Screening of crystals of space group P3m1 by maximum zone-centre phonon frequency without LO shift

Which of 10 crystals of space group P3m1 has a maximum zone-centre phonon frequency without LO shift of 194 cm⁻¹, within 20 cm⁻¹? The maximum zone-centre phonon frequency without LO shift is calculated with PET-OMAD-S in UPET for one candidate at a time. The following table gives the known mean atomic mass of every candidate.

| candidate | mean atomic mass (u) |
|---|---|
| Al4Ga2As5N | 53.00 |
| NbVB | 51.55 |
| HfTa4WC6 | 96.52 |
| BaSrHgSb2 | 133.81 |
| Hf5TaCN5 | 96.29 |
| HfTiMoN3 | 60.72 |
| Ag2ICl | 94.52 |
| InB3As2N2 | 40.64 |
| Cd5PbSe6 | 103.59 |
| Al2InBSb4 | 83.33 |

Among crystals of space group P3m1, a higher mean atomic mass mostly goes with a smaller value of maximum zone-centre phonon frequency without LO shift, according to earlier results. The search makes use of this. Starting with Al2InBSb4, the maximum zone-centre phonon frequency without LO shift is found to be 514 cm⁻¹. Too high a value calls for a higher mean atomic mass, so Cd5PbSe6 (103.59 u) follows. It gives 195 cm⁻¹. The crystal therefore meets the requirement, and no further candidate is examined.